Sought: one of 16 crystals of two elements with a density of 2.24 g/cm³, within 0.50 g/cm³. Candidates are calculated one at a time with PET-MAD-S 1.6 in UPET. For all candidates the mean atomic mass is known and listed below.

| candidate | structure | mean atomic mass (u) |
|---|---|---|
| LiBr | rock salt | 43 |
| Ta3Ga2 | P4/mbm | 136 |
| Ca2Si | antifluorite | 36 |
| Li3Mg | Fm-3m | 11 |
| Mg2C | antifluorite | 20 |
| ZnBi | Pbca | 137 |
| TiW4 | Fmmm | 157 |
| CaCd | CsCl type | 76 |
| TiTa | P3m1 | 114 |
| Cu3Ag | C2/m | 75 |
| TaS | Pnma | 107 |
| Fe2S3 | R-3c | 42 |
| Si7Sn9 | Cm | 79 |
| Zr3N4 | I-43d | 47 |
| TaGe | Cmmm | 127 |
| YZn | CsCl type | 77 |

The choice is guided by earlier results for crystals of two elements: a higher mean atomic mass usually comes with a higher density.

The first candidate is Ta3Ga2, with a density of 13.72 g/cm³. This is too high, so the next candidate has a lower mean atomic mass: Mg2C, with 20 u. It gives 2.50 g/cm³. The result is within the tolerance. This crystal is the one sought, found after two runs.